The strain along [100] under uniaxial stress is sought at which B2SbAs (Cm) has a density of 5.68 g/cm³ (tolerance 0.01 g/cm³). Runs are done with PET-OMAD-S in UPET 0.3.1. No settings other than 0, +1, +2 and +3 % can be run.

Run 1 at 0 %: 5.79 g/cm³. The result so far is too high, and stretching a crystal usually lowers its density. On that basis the search continues with +1 %, which returns 5.75 g/cm³. The last two runs, joined by a straight line, point to roughly +2.8 %. Run at +3 %: 5.68 g/cm³. This is within tolerance of the target, and the search ends.

For reference, the following table gives every run made so far, in chronological order.

| strain (%) | density (g/cm³) |
|---|---|
| 0 | 5.79 |
| 1 | 5.75 |
| 3 | 5.68 |